The biaxial strain in its plane is sought at which MoO3 (single layer) has an ionisation energy of 8.616 eV within 0.006 eV. Each run is a PBE calculation in Quantum ESPRESSO. Settings other than 0, +0.5, +1 and +2 % are not available.

The first run, at 0 %, gives 8.489 eV. The first run sat at one end of the settings and fell short of the target. Only one side is left to search, so +0.5 % comes next, with 8.521 eV. By a straight line through the last two results, the target lies at about +1.98 %. Run at the nearest setting, +2 %: 8.617 eV. The result is within the tolerance, so the search stops here, after three runs.